Among 12 sheets that contain selenium, one with an electron affinity of 4.99 eV, within 0.05 eV, is wanted. The calculations are done with r2SCAN+D3(BJ) in VASP, candidate by candidate. Earlier calculations give the band gap for every candidate, as shown in the following table.

```
candidate                    form  band gap (eV)
GeSnSe4                  2 layers          0.339
Zr2TiSe6                 2 layers          0.332
ZrHf2Se5S            single layer          0.990
TiSn2Se6             single layer          0.303
Ga2In4TeSe5              2 layers          1.328
Hf3SeS5                  3 layers          1.412
Nb2SeS3Br4           single layer          1.688
Bi2TeSe2     parallel, Se over Se          1.291
ZrHf3Se8                 2 layers          0.839
TiSn3SeS7            single layer          0.825
Hf2TeSe2S            single layer          0.420
HfSe2                    2 layers          0.914
```

Earlier results for sheets that contain selenium show that those with a larger band gap mostly have a smaller electron affinity. We use this to guide the choice of the next candidate.

The search starts with Nb2SeS3Br4, which gives 4.15 eV. The value falls short of the target, so we go to a smaller band gap. For ZrHf2Se5S (band gap 0.990 eV), the result is 5.00 eV. The result for ZrHf2Se5S is 5.00 eV, which meets the target. This ends the search.